### Finding a suitable electronic permittivity among crystals that contain magnesium

Which of 15 crystals that contain magnesium has an electronic permittivity of 3.052, within 0.100? The electronic permittivity was calculated for one candidate at a time with PBEsol in Quantum ESPRESSO. Earlier calculations provide the minimum direct gap for every candidate, as given in the following table.

| candidate | minimum direct gap (eV) |
|---|---|
| MgGeN2 (I-42d) | 2.59 |
| MgBeSe2 (P3m1) | 2.56 |
| Mg3ZnO4 (Pm-3m) | 3.40 |
| MgSe (zinc blende) | 2.52 |
| Mg2ZnCdSe4 (Pm) | 1.32 |
| MgSe (NiAs type) | 2.36 |
| Mg2GeO4 (spinel) | 3.24 |
| Mg2SiO4 (spinel) | 4.95 |
| MgO (rock salt) | 4.63 |
| MgAl2O4 (spinel) | 5.24 |
| CaMgTe2 (P3m1) | 2.29 |
| Mg2SnO4 (spinel) | 2.02 |
| MgZn5Se6 (P3m1) | 1.32 |
| Mg3H3N (Pm-3m) | 3.49 |
| CsKMgTe2 (P-4m2) | 1.54 |

Earlier results for crystals that contain magnesium show that those with a larger minimum direct gap mostly have a lower electronic permittivity. This tendency guides the choice of the next candidate.

Starting with CaMgTe2, the result is 5.039.

The value lies above the target. MgO, whose minimum direct gap is larger at 4.63 eV, is therefore calculated next and gives 3.245.

Linear estimate from the last two results: a minimum direct gap of about 4.88 eV. The closest remaining candidate is Mg2SiO4, at 4.95 eV. It gives 3.111.

The result falls within the tolerance, so this crystal is the one that was looked for, and the search ends after three runs.